Looking through crystals of three elements for a target minimum direct gap

Among 12 crystals of three elements, one with a minimum direct gap of 4.7 eV, within 0.1 eV, is wanted. The calculations are done with WC in SIESTA 5.4.2, candidate by candidate. For the structure relaxation, r2SCAN was used, which is not the method behind the values shown here. For every candidate, the mean atomic mass is already known. It is given in the following table.

```
candidate  structure  mean atomic mass (u)
AlGa2As3        P3m1                  65.2
Al2BN3          P3m1                  17.8
LiTaO3           R3c                  47.2
Ga5As4P         Imm2                  67.9
SrMg2As2       P-3m1                  57.2
Cd6TeS5           C2                  80.2
Al2BP3         I-4m2                  26.3
AlIn4P5        I-4m2                  64.1
PbTiO3          Amm2                  60.6
Sc5BN6          P3m1                  26.6
Ga3AlN4           Cm                  36.5
Cd5Te3Se2         Cm                 110.3
```

Among crystals of three elements, earlier results suggest that the minimum direct gap is mostly smaller when the mean atomic mass is higher. The search makes use of this trend. For Ga5As4P, the first candidate, the calculated minimum direct gap is 0.7 eV. The value falls short of the target, so we go to a lower mean atomic mass. For Al2BP3 (mean atomic mass 26.3 u), the result is 1.0 eV. That is too low. Moving to a lower mean atomic mass, we take Al2BN3, whose mean atomic mass is 17.8 u. Its result is 4.7 eV. The search ends here, as this crystal matches what we were looking for.